**Adjusting share of Ge replaced by Si to set the film height of Ge2AsP (single layer)**

This search determines the share of Ge replaced by Si that brings the film height of Ge2AsP (single layer) to 4.822 Å, within 0.002 Å. Calculations use PET-OMAD-S and are performed in UPET. Runs are available only at the following settings: 0, 33.3, 66.7, 83.3 and 100 %.

The first run is made at 33.3 % and gives 4.911 Å.

Result too high. To establish the direction, the next run is at 66.7 %: 4.828 Å.

The target has not yet been reached in the direction of the last step, so the setting is moved further, to 83.3 %. Result: 4.817 Å.

Result of the search: no suitable setting. The target value 4.822 Å lies between the results for the neighbouring settings 66.7 % and 83.3 %. Of these, 83.3 % is closer, at 4.817 Å. Interpolating linearly between them places the target near 76 %.